Tuning the density of Re (hcp) by share of Re replaced by Ru

At what share of Re replaced by Ru does the density of Re (hcp) reach 15.21 g/cm³, within 0.40 g/cm³? Calculations with SevenNet-l3i5 in SevenNet 0.13.0 were used to find out. Bear in mind that we can only look at 0, 16.7, 66.7, 83.3 and 100 %, since those are the settings for which runs can be done here.

The first run, at 100 %, gives 12.04 g/cm³. The first run sat at one end of the available settings and its value came out too low. That leaves only the settings on one side, so the next run uses 83.3 %, which gives 13.56 g/cm³. A straight line through the last two runs reaches the target at about 65 %. The nearest available setting is 66.7 %, which gives 15.00 g/cm³. That is close enough to the target of 15.21 g/cm³, and the search ends.